# Biaxial strain in the (0001) plane as a means of setting the volume per atom of NbWTe2Se2 (P3m1)

This section determines the biaxial strain in the (0001) plane at which NbWTe2Se2 (P3m1) attains a volume per atom of 24.340 Å³, within 0.040 Å³, using r2SCAN+rVV10 calculations carried out in VASP. Calculations are available at -0.5, 0, +0.5 and +1 % and at no other settings.

At +1 %, the starting point, the result is 24.427 Å³. The value so far is too high. Since stretching a crystal usually gives it more volume, the next setting is +0.5 %, which gives 24.241 Å³. No available setting meets the target of 24.340 Å³ within the tolerance. It lies between the results for +0.5 % and +1 %, which are neighbours, and the nearer one is +1 %, giving 24.427 Å³. Joining the two results by a straight line gives about +0.77 %.